Calculations with PBE in VASP are made one candidate at a time to find which of 8 crystals of space group I4_122 has a volume per atom of 25.0 Å³, within 0.4 Å³. The candidates and their known mean atomic mass are as follows.

```
candidate	mean atomic mass (u)
Si	28
ScH2	16
SiO2	20
BC	11
Al	27
P	31
GaAs2	73
Ge	73
```

As a guide, earlier data on crystals of space group I4_122 show that the volume per atom is mostly larger for those whose mean atomic mass is higher.

1. First, ScH2 is calculated. Its volume per atom is 12.2 Å³.
2. Too low. Moving to a higher mean atomic mass, the next candidate is GaAs2 (73 u), with a result of 25.1 Å³.

The search ends here, since this crystal meets the target within the tolerance.